This section follows a search through 12 crystals that contain indium for a mean nearest-neighbour distance of 2.65 Å, with a tolerance of 0.04 Å, where each candidate was calculated in turn with r2SCAN in VASP 6.6.1.

The candidates are listed below together with their mean atomic mass, known in advance.

<table>
<tr><th>candidate</th><th>mean atomic mass (u)</th></tr>
<tr><td>GaIn3N4 (Pm)</td><td>58.78</td></tr>
<tr><td>BeIn2P2S (P-6m2)</td><td>55.44</td></tr>
<tr><td>In2Au9Sn (P-3m1)</td><td>176.76</td></tr>
<tr><td>ScAl6Ga4InN12 (P1)</td><td>32.03</td></tr>
<tr><td>Ga5InSb6 (P3m1)</td><td>99.50</td></tr>
<tr><td>YSc2In3N6 (Cm)</td><td>50.61</td></tr>
<tr><td>Ga3In4As6P (R3m)</td><td>82.07</td></tr>
<tr><td>Cs3RbLi2In2Cl12 (R3m)</td><td>57.66</td></tr>
<tr><td>Al5InSb4As2 (P3m1)</td><td>73.88</td></tr>
<tr><td>AlGa2In3As2P4 (Cm)</td><td>65.39</td></tr>
<tr><td>In4Ni3Ag (P4/mmm)</td><td>92.90</td></tr>
<tr><td>InBi (zinc blende)</td><td>161.90</td></tr>
</table>

Earlier results for crystals that contain indium show that those with a higher mean atomic mass mostly have a larger mean nearest-neighbour distance, and this guided the choice of candidates.

ScAl6Ga4InN12 is taken first, and its mean nearest-neighbour distance comes to 1.91 Å. As the result falls short of the target, InBi, with a higher mean atomic mass of 161.90 u, is calculated next and gives 2.93 Å. Being too high, the result leads to Ga5InSb6, a candidate with a lower mean atomic mass of 99.50 u. Its calculation gives 2.67 Å. This is the crystal the search was looking for, so no further candidates were examined.